Adjusting the lattice parameter b of ZrHf4N5 (Immm) by varying the share of N replaced by C

We wish to determine the share of N replaced by C that brings the lattice parameter b of ZrHf4N5 (Immm) to 4.531 Å, to within 0.006 Å. The calculations are made in Quantum ESPRESSO 7.5 with PBEsol. It should be kept in mind that runs are possible at 0, 20, 80 and 100 % and at no other settings.

At 80 %, the calculated value is 4.595 Å.

We are above the target, and from one result we cannot yet tell the direction. We therefore calculate at 20 % as well, with the result 4.530 Å. This is within the tolerance of the target, so the search ends here after two runs.